The task is to find, among 9 crystals of four elements, one with a longitudinal speed of sound of 4.156 km/s ± 0.080 km/s. Candidates are calculated one by one with PBEsol in VASP.

The mean atomic mass of each candidate is listed below. These values are already known.

```
candidate	mean atomic mass (u)
PdPt3Te7Se (P1)	138.7
Li4Zn4As3P (P-43m)	45.4
MgPbSeS (R3m)	85.6
Hf2TiC2N (P3m1)	73.8
In2BSb2As (I-4m2)	93.1
Zn2AlAuTe4 (I-42m)	108.1
Al4SbAs2P (Pmm2)	51.3
Mg4Ag3PdSb4 (P-43m)	84.5
AlGaIn3P5 (Imm2)	59.6
```

The candidates are crystals of four elements. In earlier results for such crystals, a higher mean atomic mass mostly went with a lower longitudinal speed of sound. This rule guides the search. The search starts with Hf2TiC2N. The result is 6.951 km/s. The result is above the target, so a crystal with a higher mean atomic mass comes next. This is PdPt3Te7Se, with 138.7 u. Its result is 3.876 km/s. The result lies below the target. Next is In2BSb2As, with a lower mean atomic mass of 93.1 u. It gives 4.013 km/s. The value is too low. So the next pick is MgPbSeS, whose mean atomic mass is lower, at 85.6 u. It gives 4.143 km/s. This is the crystal that was sought. The search ends.